A crystal with the target Young's modulus among crystals that contain yttrium

Which of these 12 crystals that contain yttrium has a Young's modulus of 329.64 GPa, within 9.00 GPa? I answered this with PET-OMAD-S+D3(BJ) calculations in UPET, one candidate after another.

Below is the formation energy of each candidate, taken from earlier calculations.

```
candidate	formation energy (eV/atom)
Y2Sc3GaN6 (C2/m)	-1.75
Y2Al3GaN6 (P3m1)	-1.27
YAl2In2N5 (Cm)	-0.90
YScGaN3 (P3m1)	-1.44
YSc4N5 (Immm)	-2.15
YSc2Al2N5 (Cm)	-1.73
Y2ScGaN4 (R3m)	-1.56
YSc4InN6 (Cm)	-1.77
Y2GaInN4 (P-42m)	-0.91
YSc2N3 (C2/m)	-2.10
YScInN3 (Imm2)	-1.35
YSc2In2N5 (R3m)	-1.24
```

Among crystals that contain yttrium, a higher formation energy has mostly gone with a lower Young's modulus in earlier results, so I let that guide which candidate to try.

I start with Y2Sc3GaN6, which gives 296.31 GPa. To bring the value up I go to a lower formation energy: YSc4InN6 at -1.77 eV/atom gives 331.56 GPa. This is the crystal I was looking for.